At which pressure does the maximum zone-centre phonon frequency without LO shift of PbTiO3 (cubic perovskite) come to 395 cm⁻¹, within 4 cm⁻¹? This is answered with CHGNet 0.3.0 in the chgnet package. The calculations cover only the settings 0, 2.5, 5 and 7.5 GPa.

Starting at 2.5 GPa, the value is 415 cm⁻¹.

The value is too high. The direction is not yet known. A second run at 7.5 GPa gives 479 cm⁻¹.

A straight line through the last two runs reaches the target at about 0.9 GPa. The nearest setting available is 0 GPa. It gives 392 cm⁻¹.

That is within the tolerance, so no further run is needed.